Finding the pressure at which MoB (Cmcm) reaches the wanted lattice parameter a

For MoB (Cmcm), the aim is to find the pressure at which the lattice parameter a becomes 3.1413 Å, within 0.0020 Å. This was done with r2SCAN, using VASP. Keep in mind that we can run it at 0, 2.5, 5 and 10 GPa, and at no other setting.

At 0 GPa, the first calculation gave 3.1492 Å. Up to now the value is too high. It is known that pressure usually shortens the lattice parameters. Following that, the search moves on to 5 GPa, where the result is 3.1328 Å. Drawing a straight line through the last two results puts the target at roughly 2.4 GPa. The closest setting I could use was 2.5 GPa, and it gave 3.1409 Å. This result is close enough to 3.1413 Å, so no further runs are needed. The search took three runs in total.